The question is at which pressure the volume per atom of CdS (wurtzite) reaches 24.096 Å³, within 0.070 Å³. This can be answered with calculations using PBEsol in VASP 6.6.1. Only the following settings can be run: 0, 1, 2, 3 and 4 GPa.

At 0 GPa the result is 24.869 Å³.

Here it helps to recall that pressure lowers the volume per atom. The value is currently too high, so the next run uses 2 GPa and gives 24.123 Å³. That is within tolerance of the target, so the search stops here.